At which pressure does the lattice parameter c of InSi (I-4m2) reach 2.8944 Å, within 0.0020 Å? PBEsol calculations in GPAW are used to find out. Runs are available only at 0, 0.5, 1, 1.5 and 2 GPa.

We begin at 0 GPa and obtain 2.9092 Å. The current value is too high, and pressure usually shortens the lattice parameters. This points to 0.5 GPa as the next setting. It gives 2.9012 Å. A straight line through the last two runs reaches the target at about 0.92 GPa. The nearest available setting, 1 GPa, gives 2.8935 Å. This is within the tolerance, and the search ends.

The table below lists all runs described above in the order in which they were made.

```
pressure (GPa)   c (Å)
0               2.9092
0.5             2.9012
1               2.8935
```